**The biaxial strain in the (0001) plane that gives Si2Ge3Sn (P3m1) a chosen mean nearest-neighbour distance**

The search varies the biaxial strain in the (0001) plane until the mean nearest-neighbour distance of Si2Ge3Sn (P3m1) matches 2.473 Å within 0.001 Å, using PBE in CP2K 2026.2. Runs are possible at 0, +1, +2 and +3 % only.

Starting at 0 %, the calculation gives 2.467 Å. So far the result is too low, and stretching a crystal usually moves its atoms apart. The next run therefore uses +2 % and yields 2.480 Å. By a linear estimate from the last two runs, the target lies at about +0.9 %. At the nearest setting, +1 %, the result is 2.473 Å. This result is close enough to 2.473 Å, and the search ends after three runs.